For 11 crystals of space group P6/mmm, the density is computed one by one with PBE using GPAW, until a value of 5.5 g/cm³ within 0.3 g/cm³ is found. Each candidate is listed with its mean atomic mass, which is known beforehand.

| candidate | mean atomic mass (u) |
|---|---|
| MgB2 | 15.3 |
| AgBi2 | 175.3 |
| Mg2Bi | 85.9 |
| LuOs3B2 | 127.9 |
| NbFe6Ge6 | 66.4 |
| LiMgC12 | 12.5 |
| Zr4Al3 | 63.7 |
| Cs2Zn3TeN2 | 77.2 |
| CaZrCo10 | 60.1 |
| Li2La | 50.9 |
| YGa2 | 76.1 |

The choice is guided by earlier results for crystals of space group P6/mmm, in which the density is mostly higher where the mean atomic mass is higher. The first candidate is LuOs3B2, and its density comes out as 16.0 g/cm³. As the value lies above the target, LiMgC12 is selected, having a lower mean atomic mass of 12.5 u. It gives 2.4 g/cm³. A straight line through the last two results puts the target at a mean atomic mass of about 38.8 u. Of the candidates left, Li2La comes nearest, at 50.9 u. It gives 3.2 g/cm³. The value falls short of the target. Next, Cs2Zn3TeN2 is chosen for its higher mean atomic mass (77.2 u), and 4.1 g/cm³ is obtained. Too low a value calls for a higher mean atomic mass, and Mg2Bi, with 85.9 u, is calculated next, yielding 5.4 g/cm³. This crystal is accordingly taken as the one that was looked for, and no further crystals are examined.